The question was which of 11 crystals that contain hafnium had a formation energy of −1.476 eV/atom, within 0.040 eV/atom. The formation energy was calculated for one candidate at a time with PET-MAD-S 1.6 in UPET. Below, each candidate is listed with its volume per atom, taken from earlier calculations.

| candidate | volume per atom (Å³) |
|---|---|
| HfTi3N4 (R-3m) | 10.1 |
| ZrHfSiGe (Pmm2) | 18.4 |
| ZrHfTiRuN4 (Pm) | 10.7 |
| HfTaSi (Amm2) | 17.3 |
| HfTiTa2N4 (Pmm2) | 10.5 |
| HfVSi2 (P2_1/m) | 15.0 |
| HfTaC2 (C2/m) | 11.7 |
| Hf4CN2 (I4/mmm) | 13.5 |
| HfSi5N8 (I-4) | 10.5 |
| HfNb3Si2Ge2 (Pm) | 16.3 |
| HfNbCN (R3m) | 11.6 |

For crystals that contain hafnium, earlier results indicated that the formation energy was mostly higher where the volume per atom was larger. This rule guided the search.

The search began with HfTi3N4, which gave −1.958 eV/atom. A candidate with a larger volume per atom was needed because the result was too low. Hf4CN2, with 13.5 Å³, gave −1.492 eV/atom. As this crystal met the target of −1.476 eV/atom, it was taken as the result of the search.